Of 9 crystals of space group Cmcm, one is sought whose Drude plasma energy comes to 3.16 eV, within 0.10 eV. Each candidate is calculated in turn with PBE in VASP. From earlier calculations, the candidates have the following values of volume per atom:

```
candidate,volume per atom (Å³)
CaSi,23.805
HfSi2,16.388
CaSn,30.758
MoB,10.412
TiSi2,14.344
Mg,22.874
CaGe,25.132
BaGe,33.874
Li,20.128
```

The search is guided by a trend seen in earlier results for crystals of space group Cmcm: where the volume per atom is larger, the Drude plasma energy is mostly lower.

First comes Mg. Its Drude plasma energy is 7.69 eV. The result is too high. A crystal with a larger volume per atom follows, BaGe at 33.874 Å³, and gives 2.03 eV. A linear estimate from the last two results points to a volume per atom of about 31.678 Å³. The closest remaining candidate is CaSn, at 30.758 Å³, which gives 3.03 eV. The value is too low. With a smaller volume per atom of 25.132 Å³, CaGe is next and gives 3.13 eV. Its result meets the target of 3.16 eV within the tolerance, and the search among the crystals ends.